# Selection of a crystal by transverse speed of sound from crystals of space group Pa-3

Which of 15 crystals of space group Pa-3 has a transverse speed of sound of 2.75 km/s within 0.10 km/s is determined by PET-OMAD-S calculations in UPET, one candidate at a time. The mean atomic mass of each candidate is already known:

```
candidate  mean atomic mass (u)
SiAs2                        59
AlAs                         51
OsS2                         85
RuTe2                       119
GeO2                         35
FeTe2                       104
CuS2                         43
FeS2                         40
RhTe2                       119
RuS2                         55
PdAs2                        85
InAs                         95
SnO2                         50
RhSe2                        87
OsSe2                       116
```

Among crystals of space group Pa-3, a higher mean atomic mass has mostly gone with a lower transverse speed of sound in earlier results. The search uses this as a guide.

The first candidate is FeTe2, with a transverse speed of sound of 3.00 km/s.

Too high, so we move to a higher mean atomic mass: OsSe2, with 116 u, gives 2.98 km/s.

Since the value exceeds the target, RuTe2 follows, with a higher mean atomic mass (119 u) and a result of 2.78 km/s.

With the target of 2.75 km/s met within tolerance, this crystal ends the search. In total, three runs were made.